Which of 10 films that contain titanium has a density of states near the Fermi level of 1.23 states/eV per atom, within 0.03 states/eV per atom? We answer this by calculating one candidate at a time with PBEsol in Quantum ESPRESSO 7.5. Previous calculations provide the mean nearest-neighbour distance of all candidates, and we summarise them in the table that follows.

```
candidate,crystal structure,film,mean nearest-neighbour distance (Å)
Ti3Co2NiSi3(110),Amm2,6.9 Å,2.2965
TiSi(100),Pnma,16.1 Å,2.4515
TiCd(100),P4/nmm,5.7 Å,2.7447
Ti2CO(11-20),R-3m,7.5 Å,2.0353
Ti2O3(10-11),R-3c,8.3 Å,1.9025
Ti4CN3(010),C2/m,6.0 Å,1.9974
Ti2Mo3(100),C2/m,12.7 Å,2.5758
Ti3Nb2N5(001),Immm,15.2 Å,2.0828
TiSe(10-10),NiAs type,8.7 Å,2.4841
Ti4AlCdC2(11-20),P-6m2,7.6 Å,2.2282
```

To guide the choice, we rely on a trend seen in earlier results for films that contain titanium: where the mean nearest-neighbour distance is larger, the density of states near the Fermi level is mostly higher as well.

We start with Ti4CN3(010) and obtain a density of states near the Fermi level of 0.51 states/eV per atom.

That is too low, so a crystal with a larger mean nearest-neighbour distance is next: Ti2Mo3(100), with a mean nearest-neighbour distance of 2.5758 Å. It gives 1.15 states/eV per atom.

From a linear estimate through the two most recent results, the target should lie at a mean nearest-neighbour distance of about 2.6481 Å. The next candidate is TiCd(100), with 2.7447 Å, and it gives 1.22 states/eV per atom.

This value matches the target of 1.23 states/eV per atom, so the crystal is the one sought, and we stop here.